The target was a volume per atom of 31.701 Å³ for AlGa2In2Sb5 (R3m), within 0.050 Å³, reached by varying the biaxial strain in the (0001) plane. The calculations used MACE-MPA-0+D3(BJ) in MACE 0.3.16. Runs were possible only at -0.75, 0, +0.75 and +1.5 %.

The first run, at 0 %, gave 31.060 Å³.

The last value came out too low. As stretching a crystal usually gives it more volume, the appropriate side was clear, and +1.5 % produced 31.709 Å³. This was within the tolerance, and the search for 31.701 Å³ ended after two runs.